**The strain normal to the plane of CsO2 (I4/mmm) as a function of biaxial strain in the (001) plane, with a search for a target value**

For CsO2 (I4/mmm), I want the biaxial strain in the (001) plane that puts the strain normal to the plane at -0.14 %, within 0.03 %. The runs use r2SCAN in VASP. I can give results for -2, -1, +1 and +2 % only, since these are the settings at which runs are possible.

At +2 %, the first result is -0.26 %. The last result was too low. Since a crystal that is stretched in a plane usually gets thinner across it, the target lies toward -1 %, and that run gave 0.16 %.

A linear estimate gives about +1.1 %. The nearest setting to that is +1 %, where the result is -0.13 %. It meets the target of -0.14 % within the tolerance, so I made no further runs.